Among 11 crystals with the cubic perovskite structure that contain oxygen, we want one with a density of 5.671 g/cm³, give or take 0.100 g/cm³. The calculations use SevenNet-0 in SevenNet and treat one candidate per run. For every candidate, the mean atomic mass is known beforehand and given below.

```
candidate,mean atomic mass (u)
LaScO3,46.4
TaZnO3,58.9
CaHfO3,53.3
PbZrO3,69.3
CaTiO3,27.2
GeSnO3,47.9
SrSnO3,50.9
SrTiO3,36.7
RbSbO3,51.0
CsNbO3,54.8
CaZrO3,35.9
```

In earlier results for crystals with the cubic perovskite structure that contain oxygen, the density has mostly been higher where the mean atomic mass is higher, so the mean atomic mass serves as a guide for picking candidates.

Our first calculation, for PbZrO3, gives a density of 7.716 g/cm³. That is too high, so the next candidate has a lower mean atomic mass: SrSnO3, with 50.9 u. It gives 6.071 g/cm³. Fitting a straight line to the last two results places the target at a mean atomic mass of about 46.4 u. LaScO3, at 46.4 u, is the closest of those left, and its result is 5.681 g/cm³. This is the crystal the search was looking for.